The task is to find, among 12 crystals that contain germanium, a crystal with a formation energy of -0.990 eV/atom, within 0.050 eV/atom. The formation energy is computed for one candidate after another, using PET-OMat-S in UPET. For each candidate, the mean nearest-neighbour distance is known from earlier work. We list them here.

| candidate | mean nearest-neighbour distance (Å) |
|---|---|
| Si4GeSn2C5 (P3m1) | 1.982 |
| Hf2V2SiGe (P4mm) | 2.616 |
| Fe5GeB2 (I4/mcm) | 2.114 |
| Ge3Sn (P3m1) | 2.562 |
| Zr4Pd3PtSi2Ge2 (Pm) | 2.610 |
| Ni3PtSi3Ge (Pm) | 2.340 |
| CsGeBr3 (Pnma) | 2.941 |
| SrPtGe3 (I4mm) | 2.677 |
| Sc2GeTe2Se2 (I-4m2) | 2.804 |
| Co2Pd2SiGe (P-6m2) | 2.458 |
| CdAuGe8 (Cmmm) | 2.593 |
| Si2GeSn2Pb (P3m1) | 2.670 |

Earlier results give us a guide for crystals that contain germanium. In them, the mean nearest-neighbour distance and the formation energy mostly move in opposite directions. So a larger mean nearest-neighbour distance points to a lower formation energy.

Step 1: calculate Fe5GeB2. The result is -0.238 eV/atom.

The last result lies above the target. We pick Co2Pd2SiGe, since its mean nearest-neighbour distance of 2.458 Å is larger. Its result is -0.190 eV/atom.

The result for Co2Pd2SiGe moved away from the target. This goes against the rule of thumb. Clearly the mean nearest-neighbour distance is not all that counts. We continue the search. We are above the target. We therefore move to a larger mean nearest-neighbour distance. The candidate CsGeBr3 has 2.941 Å and gives -1.234 eV/atom.

From the last two points, a straight line predicts a mean nearest-neighbour distance of roughly 2.828 Å. The nearest remaining crystal is Sc2GeTe2Se2, with 2.804 Å. It yields -0.978 eV/atom.

The tolerance is met. We have found the crystal after four runs.